To locate the biaxial strain in the (10-10) plane at which GaAs (wurtzite) attains a mean nearest-neighbour distance of 2.475 Å within 0.002 Å, we performed MACE-MPA-0 calculations in MACE 0.3.16 at several settings. The setup permits computations at -2, -1, 0, +1 and +2 %, and no further settings are included in the series.

At 0 %, the starting point of the search, the result is 2.486 Å. As the current result is too high and stretching a crystal usually moves its atoms apart, the search continues on the side this indicates, with -2 %. That run gives 2.461 Å.

Fitting a straight line to the last two results suggests a setting of about -0.9 %. The run at -1 %, which is closest to this estimate, gives 2.475 Å. Since this falls inside the tolerance, the search ends, after three runs in total.

The complete sequence of runs, from the first to the last, is given in the following table.

```
strain (%)  mean nearest-neighbour distance (Å)
0                                         2.486
-2                                        2.461
-1                                        2.475
```